**Results of the defect formation energy search over hafnium vacancies**

Which of the 10 hafnium vacancies has a defect formation energy of 2.44 eV, give or take 0.50 eV? I checked one candidate at a time with PBEsol calculations in VASP.

Here is the outward shift of the neighbours for each candidate, taken from earlier calculations:

```
candidate  crystal structure                                              defect  mean outward shift of neighbours (Å)
ZrHf3N4                 Pmmm          Hf vacancy (site 1 of 2), cell of 31 atoms                                 0.062
HfTiSi4                 F222                        Hf vacancy, cell of 35 atoms                                -0.089
HfMo2            cubic Laves                        Hf vacancy, cell of 23 atoms                                -0.007
Hf2CN                 P4/mmm  Hf vacancy (next to 2 C and 4 N), cell of 31 atoms                                 0.100
Hf3TiO8                I-42m          Hf vacancy (8-fold site), cell of 23 atoms                                 0.206
Zr2Hf2C3N               R-3m                        Hf vacancy, cell of 31 atoms                                 0.108
Hf5CN4                  Immm          Hf vacancy (site 2 of 3), cell of 29 atoms                                 0.082
ZrHfTi2N4               Pmm2                        Hf vacancy, cell of 31 atoms                                 0.080
Ba2ZrHfO6              Fm-3m                        Hf vacancy, cell of 39 atoms                                 0.096
HfO2                P4_2/nmc                        Hf vacancy, cell of 23 atoms                                 0.065
```

For hafnium vacancies, previous results suggest that the outward shift of the neighbours and the defect formation energy mostly rise together. Candidates with a larger outward shift of the neighbours should therefore have a higher defect formation energy, and I chose on that basis.

I started with the Hf vacancy in Hf5CN4, which gave 4.14 eV. The value was above the target. Going to a smaller outward shift of the neighbours meant the Hf vacancy in ZrHf3N4, at 0.062 Å, which gave 2.79 eV. That puts it within the tolerance, so I stopped the search with this crystal.